The task: find the share of Ge replaced by Pb at which GeS (P2_1/m) has a lattice parameter c of 5.6716 Å, give or take 0.0040 Å. Calculations with r2SCAN+rVV10, run in the unnamed plane-wave code, will answer it. In this tutorial, the only settings we can run are 0, 4.17, 6.25 and 12.5 %.

As a first run, we take 4.17 %. This gives 5.6496 Å.
The value is too low. To learn which way to move, we need a second point, so we run at 0 % and get 5.6234 Å.
Next, we draw a straight line through the last two points. It meets the target near 7.7 %, so we run at 6.25 %, the closest setting, and get 5.6703 Å.
With 5.6703 Å at 6.25 %, we have reached the target. The search took three runs.